Reaching a set volume per atom in MgSiN2 (I-42d) by changing the pressure

For MgSiN2 (I-42d), which pressure brings the volume per atom to 10.371 Å³, within 0.020 Å³? We calculate it with PBE, using VASP. Any run has to use one of 0, 2.5, 5 and 7.5 GPa. Settings in between are not available.

Run one, at 0 GPa: 10.791 Å³.
The value so far is too high. Since pressure lowers the volume per atom, the next setting to try is 5 GPa, and it gives 10.499 Å³.
Drawing a line through the last two points puts the target near 7.2 GPa. We take 7.5 GPa, the closest option, and get 10.366 Å³.
That is inside the tolerance. No further runs are needed.